We want the strain along [010] under uniaxial stress at which ScAl2GaN4 (Pm) has a minimum direct gap of 3.02 eV, to within 0.01 eV. To find it we run PBEsol in VASP at several settings. The setup allows runs at 0, +0.75, +1.5 and +2.25 % and at nothing in between.

A first calculation at +0.75 % yields 3.13 eV.

Too high, but one point says nothing about the direction. A second run at 0 % gives 3.19 eV.

From the last two runs, a straight line predicts the target at roughly +2.12 %. The nearest setting on offer is +2.25 %. It yields 3.02 eV.

That meets the target of 3.02 eV within the tolerance, so no further runs are needed.